### Target band gap within crystals that contain silicon

Sought among 9 crystals that contain silicon: a band gap of 8.1 eV, within 0.3 eV. Candidates are calculated one at a time with mBJ in VASP 6.6.1. Geometries come from a relaxation with PBE. Already known mean atomic mass per candidate:

```
candidate          mean atomic mass (u)
SnSiO4 (P-42_1m)                   35.1
HfSi3O8 (C2)                       32.6
Cu2HgSiSe4 (I-4)                   84.0
CrAg6SiO8 (R3)                     53.5
SiTe2 (I-42d)                      94.4
Zr3Si3N8 (R-3m)                    33.6
Mg4Hf2SiSnN8 (P1)                  44.6
Hf3Si3N8 (P-6)                     52.3
SiO2 (Cc)                          20.0
```

The search is guided by earlier results for crystals that contain silicon: where the mean atomic mass is higher, the band gap is mostly smaller.

Starting with Zr3Si3N8: band gap 2.0 eV. Since the target is undershot, the next candidate is SiO2, whose mean atomic mass is lower at 20.0 u, and it returns 8.8 eV. Above the target, so a higher mean atomic mass is tried next. HfSi3O8, at 32.6 u, gives 8.0 eV. Match found after three runs: this crystal meets 8.1 eV within tolerance.